# Choosing the share of Na replaced by K to tune the lattice parameter a of Na2S (antifluorite)

At which share of Na replaced by K does the lattice parameter a of Na2S (antifluorite) reach 7.2302 Å, within 0.0300 Å? Calculations with PBEsol in GPAW answer this. Runs are available only at 0, 37.5, 62.5, 87.5 and 100 %.

The run at 0 % comes first and gives 6.5035 Å. Since the first run was already at an end of the range and came out too low, all remaining settings lie on one side. 37.5 % is next and gives 6.8505 Å. A linear estimate from the last two runs puts the target at about 79 %, so we run the closest setting, 87.5 %, and get 7.2299 Å. The result is within tolerance, which ends the search after three runs.

In order of execution, the runs were as follows.

```
share replaced (%)   a (Å)
0                   6.5035
37.5                6.8505
87.5                7.2299
```